## Which of the crystals that contain titanium reaches the wanted maximum zone-centre phonon frequency without LO shift?

We search 13 crystals that contain titanium for one with a maximum zone-centre phonon frequency without LO shift of 444.4 cm⁻¹, within 30.0 cm⁻¹, and calculate each candidate in turn with PBEsol in Quantum ESPRESSO. For each candidate we already know the mean atomic mass, as listed below.

```json
[
  {"candidate": "TiSi4GeN8", "structure": "F-43m", "mean atomic mass (u)": 25},
  {"candidate": "Ti3Al", "structure": "P6_3/mmc", "mean atomic mass (u)": 43},
  {"candidate": "TiPtSi", "structure": "Pnma", "mean atomic mass (u)": 90},
  {"candidate": "TiN", "structure": "zinc blende", "mean atomic mass (u)": 31},
  {"candidate": "Hf2TiC2N", "structure": "P-3m1", "mean atomic mass (u)": 74},
  {"candidate": "TiWCN", "structure": "R3m", "mean atomic mass (u)": 64},
  {"candidate": "TiMo2", "structure": "CdI2 type", "mean atomic mass (u)": 80},
  {"candidate": "NaTiCuN2", "structure": "P-4m2", "mean atomic mass (u)": 32},
  {"candidate": "ZrTi2NbN4", "structure": "P4mm", "mean atomic mass (u)": 42},
  {"candidate": "Ti4C3N", "structure": "Pm-3m", "mean atomic mass (u)": 30},
  {"candidate": "Li2TiO3", "structure": "Immm", "mean atomic mass (u)": 18},
  {"candidate": "TiAl", "structure": "P4/mmm", "mean atomic mass (u)": 37},
  {"candidate": "TiH2", "structure": "fluorite", "mean atomic mass (u)": 17}
]
```

Earlier results for crystals that contain titanium suggest a rule of thumb. If the mean atomic mass is higher, the maximum zone-centre phonon frequency without LO shift is mostly lower, and this steers the search.

The first candidate is NaTiCuN2, and its maximum zone-centre phonon frequency without LO shift comes out as 546.6 cm⁻¹.

Too high, so we pick ZrTi2NbN4, with a higher mean atomic mass of 42 u, and get 610.8 cm⁻¹.

For ZrTi2NbN4, the value goes the wrong way, which shows that the mean atomic mass is not all that counts. Since the value is too high, we try TiWCN, which has a higher mean atomic mass (64 u). It gives 714.3 cm⁻¹.

The result for TiWCN moves away from the target, against the rule of thumb, so the mean atomic mass does not decide everything. We need a lower result, so we take TiPtSi, with a higher mean atomic mass of 90 u. The calculation gives 452.5 cm⁻¹.

So this crystal is the one we look for, found after four runs.